## Biaxial strain in the (001) plane required for a target minimum direct gap in LiF (rock salt)

The aim is to find the biaxial strain in the (001) plane at which LiF (rock salt) has a minimum direct gap of 9.88 eV, to within 0.01 eV. Calculations were performed with r2SCAN using GPAW 26.7.0. Results exist for the settings -0.5, 0, +0.5 and +1 % only. Intermediate settings were not computed.

The run at 0 %, the first of the series, gives 10.01 eV. Being too high, the result calls for a second run. With no direction known from one run, −0.5 % is chosen, giving 10.06 eV. From the last two points, a linear estimate puts the target at roughly +1.30 %. The nearest setting is +1 %, where the result is 9.88 eV. As the result falls within the tolerance, the search is complete.